**On finding a specified elastic constant C12 among crystals that contain ruthenium**

Among 12 crystals that contain ruthenium, we seek a crystal whose elastic constant C12 equals 85.3 GPa to within 5.0 GPa. Candidates are calculated one after the other with PET-MAD-S 1.6, using UPET. From earlier calculations, the volume per atom of the candidates is as follows.

| candidate | structure | volume per atom (Å³) |
|---|---|---|
| TaRuN2 | P3m1 | 12.469 |
| TiNbPtRu | P4mm | 15.609 |
| Ru4SiSn3 | R3 | 16.275 |
| Zr2RuC | P6_3/mmc | 15.654 |
| LaRu3B2 | P6/mmm | 13.649 |
| VRuGe | P-6m2 | 13.955 |
| TiRuGe | P4/nmm | 16.146 |
| NbRuMoC | P-6m2 | 13.267 |
| Sc3Ru2 | P6_3/m | 19.810 |
| RuGe | P2_13 | 14.441 |
| AgIrRuMo | P3m1 | 14.982 |
| TiAlAgRu | I-4m2 | 15.087 |

In earlier results for crystals that contain ruthenium, the volume per atom and the elastic constant C12 mostly move in opposite directions, a larger volume per atom corresponding to a lower elastic constant C12. This trend directs the search. For NbRuMoC, the first candidate, the calculation gives 135.1 GPa. Being above the target, the result points to a crystal with a larger volume per atom. For AgIrRuMo, with 14.982 Å³, the calculation gives 204.0 GPa. Against the expected tendency, AgIrRuMo lies further from the target than the previous candidate. The volume per atom is thus not the only factor, and the search goes on. Since the value is too high, the search moves to a larger volume per atom and takes Sc3Ru2 (19.810 Å³), which yields 82.8 GPa. The crystal thus meets the target of 85.3 GPa, and no further candidate is examined.